Determination of the biaxial strain in the (10-10) plane required for a target minimum optical phonon frequency in AlCuO2 (P6_3/mmc)

For AlCuO2 (P6_3/mmc), the biaxial strain in the (10-10) plane required to bring the minimum optical phonon frequency to 82 cm⁻¹, within 1 cm⁻¹, was established by a series of PBEsol calculations with the unnamed plane-wave code. Runs can be performed only at the settings -0.8, 0, +0.8 and +1.6 %, and no intermediate values are accessible.

At 0 %, a value of 75 cm⁻¹ was obtained. The value was too low. To establish the direction of the change, a further run was carried out at −0.8 %, which gave 70 cm⁻¹.

The target is reached at about +1.12 % according to a straight line through the last two results. At +0.8 %, the closest available setting, 79 cm⁻¹ was found. A straight line through the last two runs reaches the target at about +1.33 %. The nearest available setting, +1.6 %, gave 82 cm⁻¹. The target of 82 cm⁻¹ is thus met within the tolerance, and the search was concluded after four runs.